## Finding the pressure that gives AlB5N6 (R3) the right minimum direct gap

At what pressure does AlB5N6 (R3) arrive at a minimum direct gap of 5.44 eV, give or take 0.01 eV? The search below answers this with GFN1-xTB calculations in tblite. Runs are available at 0, 2, 4 and 6 GPa and at no other settings.

To begin with, a run at 0 GPa gives 5.25 eV.

The search began at the edge of the range, where the result turned out too low. That narrowed the options to settings on one side only, and the following run, with 2 GPa, gives 5.31 eV.

Fitting a straight line to the last two points puts the target near 6.3 GPa. At 6 GPa, the nearest setting available, the result is 5.44 eV.

This is within the tolerance of the target value, so no further runs are needed.

The table below lists every run described above, in the order in which it was carried out.

| pressure (GPa) | minimum direct gap (eV) |
|---|---|
| 0 | 5.25 |
| 2 | 5.31 |
| 6 | 5.44 |